**The elastic constant C44 of crystals that contain arsenic: a targeted search**

Calculations with r2SCAN in VASP 6.6.1 are used to identify which of 10 crystals that contain arsenic has an elastic constant C44 of 85.08 GPa, within 2.00 GPa. The candidates are treated one at a time. The table below gives, for each candidate, the mean nearest-neighbour distance from earlier calculations.

\begin{tabular}{lr}
\hline
candidate & mean nearest-neighbour distance (Å) \\
\hline
BAs (zinc blende) & 2.0726 \\
Ga2CdSiAs4 (I-42m) & 2.4219 \\
LaAs (rock salt) & 3.0987 \\
GaBAs2 (P-4m2) & 2.2175 \\
Mg4AsBr3Cl2 (P-62m) & 2.5623 \\
InBAsN (P3m1) & 1.8453 \\
TiAs (rock salt) & 2.5878 \\
BeSnAs2 (I-42d) & 2.3643 \\
Ca4As2O (I4/mmm) & 2.5723 \\
Al4SbAs2P (P3m1) & 2.4558 \\
\hline
\end{tabular}

Earlier results for crystals that contain arsenic show that those with a larger mean nearest-neighbour distance mostly have a lower elastic constant C44. This guides the choice of candidates.

The first crystal calculated is TiAs, with the result 48.51 GPa.

As the value falls short of the target, the next candidate is chosen with a smaller mean nearest-neighbour distance. This is BeSnAs2 (2.3643 Å), which yields 56.69 GPa.

Since the value is too low, a candidate with a smaller mean nearest-neighbour distance follows, namely BAs with 2.0726 Å. The calculation gives 157.35 GPa.

A straight line through the last two results puts the target at a mean nearest-neighbour distance of about 2.2820 Å. GaBAs2 comes nearest among those left, at 2.2175 Å. It gives 86.08 GPa.

This identifies the crystal sought, after four runs.